Question: which of 9 films that contain arsenic reaches an electron affinity of 4.8 eV, within 0.1 eV? I compute candidates one by one using r2SCAN in GPAW 26.7.0. Before these calculations, all structures were relaxed with LDA. I start from the band gaps of the candidates, which earlier calculations provide:

| candidate | crystal structure | film | band gap (eV) |
|---|---|---|---|
| GaAlAs2(010) | Cm | 6.0 Å | 1.17 |
| Ga3SbAsP(11-20) | P3m1 | 6.0 Å | 0.36 |
| GaInBiAs(11-20) | P3m1 | 4.3 Å | 1.62 |
| Al2BiAs(11-20) | R3m | 8.4 Å | 0.94 |
| GaAs(110) | Pa-3 | 9.7 Å | 0.65 |
| GaInAsP(11-20) | R3m | 8.1 Å | 1.46 |
| BeGeAs2(11-20) | R3m | 7.6 Å | 0.39 |
| Ga3AsP2(100) | I-4m2 | 7.7 Å | 1.31 |
| Ga3AlAs4(010) | Cm | 9.9 Å | 1.64 |

For films that contain arsenic, earlier results show band gap and electron affinity mostly moving in opposite directions: a larger band gap usually means a smaller electron affinity. I pick candidates accordingly.

1. The search begins with GaInBiAs(11-20), with an electron affinity of 3.5 eV.
2. Since the value falls short, I move to a smaller band gap and choose Ga3SbAsP(11-20) (0.36 eV). The result is 4.8 eV.

The result is close enough to 4.8 eV. I take this crystal as the answer.